We now ask at which biaxial strain in the (11-20) plane the mean nearest-neighbour distance of Ge3N4 (P31c) reaches 1.824 Å, to within 0.001 Å, and we answer this with calculations using PBEsol in Quantum ESPRESSO. The calculations, however, can be carried out only at -1.5, 0, +1.5 and +3 %, so any answer has to come from among these settings.

Starting at +3 %, we obtain 1.853 Å. We know that stretching a crystal usually moves its atoms apart. With the current value too high, this points us toward 0 %, and the run there gives 1.836 Å. A linear estimate from the last two runs places the target near -2.1 %. The nearest setting we can use is -1.5 %, and there the calculation gives 1.824 Å. The result therefore lies close enough to the target of 1.824 Å, and we stop after three runs.

The following table brings together the runs from the preceding discussion, arranged in the order in which they were done.

```
strain (%)  mean nearest-neighbour distance (Å)
3                                         1.853
0                                         1.836
-1.5                                      1.824
```